## Finding the biaxial strain in the (010) plane that gives ZrCl4 (P2/c) the wanted volume per atom

We seek the biaxial strain in the (010) plane at which ZrCl4 (P2/c) attains a volume per atom of 28.205 Å³ to within 0.040 Å³, determining it through PET-OMat-S+D3(BJ) calculations in UPET 0.3.1. Because runs can be performed only at -0.75, 0, +0.75 and +1.5 %, the discussion that follows is confined to these settings.

The first run, at 0 %, gives 27.646 Å³. The result so far was too low, and since stretching a crystal usually gives it more volume, the next run used +0.75 %, which gave 27.915 Å³. A linear estimate based on the two latest runs gives roughly +1.56 %, and the calculation at the closest available setting, +1.5 %, returns 28.197 Å³. This lies within the tolerance, and the search ended there.